Tuning the static permittivity of BaF2 (fluorite) by share of Ba replaced by Sr

At which share of Ba replaced by Sr does the static permittivity of BaF2 (fluorite) come to 7.9, within 0.1? We answer this with calculations using PBEsol in VASP 6.6.1. Runs are possible only at 0, 25, 50, 75 and 100 %, and the search therefore stays within this set.

We begin with a run at 25 %. It gives 8.2.
We are above the target and do not yet know the direction, so we probe 50 %. The result is 7.9.
The value falls within the tolerance. We stop the search.